## Target volume per atom within a set of crystals that contain germanium

Which of 12 crystals that contain germanium has a volume per atom of 14.01 Å³, within 0.20 Å³? To answer this, candidates are calculated one after another using PBE in VASP 6.6.1. The table below lists the known mean atomic mass of each candidate.

```
candidate    structure  mean atomic mass (u)
Zr3Co4Ge6       I4/mmm                  72.7
MgGeSn2N4           C2                  48.8
Ge2SeS          P4/mmm                  64.1
HfW3Si3Ge           Pm                 110.9
ZrTiGe2O8           P2                  34.4
HfGeO4           I-4m2                  52.5
NbFe2Ge2          Pbcm                  70.0
NdSmMn4Ge4      P4/mmm                  80.5
Li8Ni2Ge3         R-3c                  30.1
Si2GeC          P6_3mc                  35.2
HfTi2GeO8         P2/m                  39.6
Pt3IrSi2Ge2         Pm                 122.4
```

Among crystals that contain germanium, a higher mean atomic mass has mostly gone with a larger volume per atom in earlier results. This trend is used to choose which candidate to try.

MgGeSn2N4 is taken first, and its volume per atom is 15.15 Å³.

Since the result is above the target, Si2GeC is chosen next for its lower mean atomic mass of 35.2 u. Its result is 15.50 Å³.

The rule of thumb fails for Si2GeC, whose result lies further from the target, so the mean atomic mass cannot be all that matters. The search continues from here. Since the result is above the target, Li8Ni2Ge3 is chosen next for its lower mean atomic mass of 30.1 u. Its result is 14.14 Å³.

This crystal is therefore the one being looked for.